At which biaxial strain in the (001) plane does the minimum direct gap of NaLiIn4Ag2S8 (C2) reach 1.083 eV? A deviation of 0.005 eV is allowed. The runs use PBEsol+D3(BJ) in GPAW 26.7.0. The geometries were not relaxed in this step. They had been relaxed with PBEsol before. The settings at which a calculation may be performed are restricted to 0, +1.5, +3 and +4.5 %.

The search begins at +1.5 %. There the value is 1.068 eV. This is too low. One run does not show which way to go. So the second run is at +4.5 %. It gives 0.877 eV. The value moved away from the target. The direction must change. A run at 0 % gives 1.093 eV. The search ends without a match. 0 % and +1.5 % are neighbouring settings. Their results bracket 1.083 eV. Both miss the tolerance. 0 % comes closest, with 1.093 eV. Linear interpolation puts the target at about +0.6 %.